We ask at which strain along [0001] under uniaxial stress the density of Li3Zr2Ir3B (R3m) reaches 10.714 g/cm³, within 0.006 g/cm³, and answer with PBEsol calculations in VASP 6.6.1. We treat the settings as a discrete list: -2.25, -1.5, -0.75 and 0 %. A run at any value outside this list is not possible.

A first calculation at 0 % gives 10.604 g/cm³. So far the result is too low. We know that stretching a crystal usually lowers its density. This points us to -1.5 %, and the run there gives 10.680 g/cm³. A linear estimate from the last two runs points to about -2.17 %. We run at -2.25 %, the closest setting we have, and get 10.715 g/cm³. We are now within the tolerance, so no further run is needed. The search takes three runs in total.